The search covers 10 crystals that contain sulfur. For each candidate, GPAW calculates the Debye temperature with PBEsol+D3(BJ). The target is 225.12 K, with a tolerance of 10.00 K.

Earlier calculations give the volume per atom for every candidate. They are listed below.

| candidate | structure | volume per atom (Å³) |
|---|---|---|
| Sr4TeS3 | Pm-3m | 28.1 |
| Sr4Te3S | Pm-3m | 32.5 |
| TlCuS2 | P-4m2 | 21.1 |
| BeCdSeS | P3m1 | 19.8 |
| Li2S | Pnma | 13.4 |
| Cd2SeS | P-4m2 | 25.5 |
| Li2S | antifluorite | 14.6 |
| Zn4SeS3 | P-43m | 19.4 |
| Hg2SeS | P-4m2 | 26.5 |
| Li2S | P6_3/mmc | 14.8 |

Earlier results for crystals that contain sulfur show that those with a larger volume per atom mostly have a lower Debye temperature. This guides the choice of candidates. The first calculation is for Li2S (P6_3/mmc). The Debye temperature is 537.98 K. Since the value is too high, the next crystal needs a larger volume per atom. Hg2SeS has a volume per atom of 26.5 Å³. Its calculated value is 141.00 K. A straight line through the last two results puts the target at a volume per atom of about 24.0 Å³. Among the remaining candidates, Cd2SeS comes nearest, at 25.5 Å³. It gives 192.32 K. The result lies below the target. The search moves to a smaller volume per atom. The next candidate is BeCdSeS, with 19.8 Å³. It yields 288.00 K. The value is too high. TlCuS2 is calculated next, because its volume per atom of 21.1 Å³ is larger. The result is 218.97 K. Its result matches the target of 225.12 K within the tolerance. This crystal is the one sought.